Goal: a Young's modulus of 135.92 GPa, within 9.00 GPa, among 10 crystals of space group P-3m1. One candidate per run, calculated with PET-OMat-S in UPET.

The formation energy of every candidate is known from earlier calculations and is listed below.

| candidate | formation energy (eV/atom) |
|---|---|
| Ta4V6SiSn | -0.19 |
| ZrCr2N3 | -0.85 |
| TiAlMoC | -0.49 |
| YSc2N3 | -1.86 |
| LaCd2Ge2 | -0.37 |
| FeCoSi | -0.42 |
| TiAl2Ru3 | -0.71 |
| AlFe2Sn | 0.01 |
| Ba2SrSi6 | -0.34 |
| NiPd | 0.08 |

For crystals of space group P-3m1, the Young's modulus is mostly lower where the formation energy is higher, according to earlier results. The next candidate is chosen on this basis. The search starts with Ta4V6SiSn, whose Young's modulus comes out as 186.83 GPa. Next, with a higher formation energy: NiPd (0.08 eV/atom), giving 138.80 GPa. The crystal therefore meets the target 135.92 GPa, which completes the search.